# Worked exercise: screening crystals that contain phosphorus for a given density

Using PET-OMat-S in UPET, we calculated the density of one candidate at a time, looking among 13 crystals that contain phosphorus for a value of 5.0 g/cm³ within 0.1 g/cm³. The mean atomic mass of each candidate was already known and was listed in the table below.

```
candidate   structure  mean atomic mass (u)
In4Sb3P         P-43m                 106.9
Zr3P2S3         P-62m                  54.0
Al3BSbP3         P3m1                  38.3
GaIn4Sb2P3        R3m                  86.5
LaAl2P         P6_222                  56.0
AlGaIn4P6          Pm                  61.8
Al2Ga2Sb3P       Cmm2                  73.7
NaMnP          P4/nmm                  36.3
B5As2P3          Imm2                  29.7
AlGaAsP          Pmm2                  50.7
FeP4             C2/c                  35.9
Nb4AsP3            Cm                  67.4
GaPSe4            I-4                  69.4
```

Among crystals that contain phosphorus, earlier results showed that the density was mostly higher where the mean atomic mass was higher. The search followed this trend. Starting with NaMnP, we found a density of 3.6 g/cm³. Since the value was below the target, the search moved to a higher mean atomic mass with GaPSe4, at 69.4 u, which gave 4.1 g/cm³. The value lay below the target, so the search moved to a higher mean atomic mass. For GaIn4Sb2P3, with 86.5 u, the calculation gave 4.9 g/cm³. This crystal fell within the tolerance, so the search was complete after three runs.